Which strain along [100] under uniaxial stress gives Zr2HfTiO8 (C222) a volume per atom of 13.983 Å³, to within 0.004 Å³? This is determined by calculations with MACE-MPA-0 in MACE. Calculations are limited to -3, -2, -1 and 0 %.

Starting at 0 % gives 14.014 Å³. Value too high. The correction follows from the fact that stretching a crystal usually gives it more volume, so -2 % is run next and gives 13.955 Å³. From the last two runs, a linear estimate gives roughly -1.1 %. The closest setting that can be used is -1 %. It yields 13.985 Å³. This matches the target within tolerance. Three runs in total.